Calculations with rVV10, carried out in Quantum ESPRESSO 7.5, are used to find the biaxial strain in the (001) plane at which BeCl2 (Ibam) has a density of 1.98 g/cm³, to within 0.01 g/cm³. At settings other than 0, +1.2, +2.4 and +3.6 %, no runs could be done.

The calculation at 0 % serves as a starting point and gives 2.06 g/cm³. The current result is too high, and stretching a crystal usually lowers its density. This fixes the side on which the next setting is chosen. At +2.4 % the calculation gives 1.97 g/cm³. Since this value satisfies the tolerance, the search terminates after two runs. Between the runs, exactly 1.98 g/cm³ is reached at an interpolated setting of about +2.13 %.